## Which crystal to pick among crystals that contain oxygen for a target density

Using PBE in VASP, the density was calculated for one candidate at a time, to find which of 12 crystals that contain oxygen reaches 8.6 g/cm³, within 0.1 g/cm³.

The table below gives the mean atomic mass of each candidate, which is known beforehand.

```
candidate            mean atomic mass (u)
Ba3Ti2NbO9 (P4/mmm)                 49.64
AlGaBi2O6 (R-3)                     61.07
Sr3Hf2NbO9 (P4/mmm)                 57.12
NaNbO2 (P3m1)                       36.97
LaNbPb2O6 (C2/m)                    74.22
SrCaIr2O6 (Amm2)                    60.81
MgZn3O4 (R3m)                       35.56
Sc4S3O3 (P2/m)                      32.40
LuScAl2O6 (R3)                      36.99
Li2MnCo3O8 (R3m)                    26.69
CdCo3O4 (P3m1)                      44.15
Na2HfWO6 (R-3)                      50.43
```

For crystals that contain oxygen, previous calculations suggest a simple rule: where the mean atomic mass is higher, the density is mostly higher. The next candidate is picked accordingly.

Starting with SrCaIr2O6, the calculated density is 8.3 g/cm³. The result lies below the target. We therefore moved to a higher mean atomic mass and tried AlGaBi2O6 (61.07 u), which gives 8.6 g/cm³. This crystal is the one we were looking for, so the search stops here.